Aim: find which of 8 crystals that contain nitrogen reaches a maximum zone-centre phonon frequency without LO shift of 388 cm⁻¹, give or take 9 cm⁻¹. Method HSEsol, program unnamed, one crystal at a time.

The mean nearest-neighbour distance of every candidate is known from earlier calculations. I list them here.

| candidate | mean nearest-neighbour distance (Å) |
|---|---|
| Y3MgN (Pm-3m) | 2.6209 |
| Y3CdN (Pm-3m) | 2.5891 |
| Zr2N (CdI2 type) | 2.2521 |
| NbN (WC type) | 2.2053 |
| Y3CuN (Pm-3m) | 2.5469 |
| Y3ZnN (Pm-3m) | 2.5615 |
| CuBC4N4 (P-43m) | 1.2684 |
| Hf2N (CdI2 type) | 2.2412 |

Among crystals that contain nitrogen, a larger mean nearest-neighbour distance has mostly gone with a lower maximum zone-centre phonon frequency without LO shift in earlier results, so I let the mean nearest-neighbour distance guide my choice.

First candidate: NbN. Its maximum zone-centre phonon frequency without LO shift comes out as 578 cm⁻¹. The result is too high. Next is Zr2N, with a mean nearest-neighbour distance of 2.2521 Å, which is larger. It gives 527 cm⁻¹. Above target, so I go to Y3ZnN, with a larger mean nearest-neighbour distance of 2.5615 Å, and get 385 cm⁻¹. That is the one. I stop here.